The question is which strain along [100] under uniaxial stress gives Ag2SnPbS4 (C2/m) a transverse strain of −0.26 %, within 0.06 %. It was answered by calculations with PBEsol in VASP 6.6.1. Bear in mind that we can only look at -1.6, -0.8, +0.8 and +1.6 %, since those are the settings for which runs can be done here.

A first calculation at −0.8 % yields 0.28 %.

The value so far is too high. Since a crystal that is stretched in one direction usually shrinks across it, the next setting to try is +1.6 %, which gives −0.55 %.

A straight-line estimate through the last two runs lands at about +0.76 %. Since +0.8 % is the nearest available setting, that was run next, giving −0.28 %.

That meets the target within the tolerance, which ends the search after three runs.